We search 10 crystals that contain hafnium for one whose formation energy equals −1.542 eV/atom within 0.050 eV/atom. Each candidate in turn gets a calculation with HSE06 in the unnamed code. Earlier calculations provide the following values of the mean nearest-neighbour distance for the candidates.

| candidate | structure | mean nearest-neighbour distance (Å) |
|---|---|---|
| ZrHfO4 | Pc | 2.08 |
| Hf5NbB4 | P4/m | 2.28 |
| ZrHfPb4 | P-1 | 3.07 |
| CaHfN2 | I4_1/amd | 2.22 |
| Hf2NbN | Cmmm | 2.19 |
| HfTaNbC3 | Imm2 | 2.24 |
| HfTiSi | P-62m | 2.64 |
| Hf2AlN | R-3m | 2.41 |
| HfTi2VN4 | Pmm2 | 2.11 |
| ZrHf3N4 | P4/mmm | 2.25 |

Earlier results for crystals that contain hafnium show that those with a larger mean nearest-neighbour distance mostly have a higher formation energy, and this guides the choice of the next candidate.

A first calculation for Hf5NbB4 yields −0.506 eV/atom. This is too high, so the next candidate has a smaller mean nearest-neighbour distance: ZrHfO4, with 2.08 Å. It gives −3.618 eV/atom. A linear estimate gives a mean nearest-neighbour distance of about 2.21 Å. CaHfN2 comes nearest among the remaining candidates, with 2.22 Å, and its result is −1.525 eV/atom. With this result, the search has found the crystal it needs.